The aim is to identify, among 12 crystals that contain magnesium, a crystal whose maximum zone-centre phonon frequency without LO shift is 405 cm⁻¹ within 20 cm⁻¹. Calculations with PBEsol in the unnamed code are performed on one candidate at a time. The volumes per atom of the candidates are known from previous calculations and are given below.

| candidate | volume per atom (Å³) |
|---|---|
| SrMg2ZnIn (I4mm) | 25.3 |
| MgZn2Hg2Te5 (I-4m2) | 31.6 |
| MgO (wurtzite) | 11.9 |
| YMgGaSnN4 (Pm) | 14.2 |
| MgNb (CsCl type) | 18.2 |
| Mg6Se5S (R3) | 25.5 |
| Mg2HfSiO6 (R3) | 10.0 |
| Mg2TeSe (I-42d) | 29.5 |
| MgCoO2 (R-3m) | 9.2 |
| CaMg5GeSnO2 (Amm2) | 16.6 |
| La2MgHfO6 (R-3) | 12.9 |
| MgGeSe3 (R-3) | 22.2 |

Earlier results for crystals that contain magnesium show that those with a larger volume per atom mostly have a lower maximum zone-centre phonon frequency without LO shift, and this tendency guides the choice of candidates.

The first calculation concerns MgO and yields a maximum zone-centre phonon frequency without LO shift of 521 cm⁻¹.

Since the value exceeds the target, the search turns to a crystal with a larger volume per atom, namely CaMg5GeSnO2 (16.6 Å³). The result is 417 cm⁻¹.

The value lies within the tolerance of the target, and the crystal sought has been identified after two runs.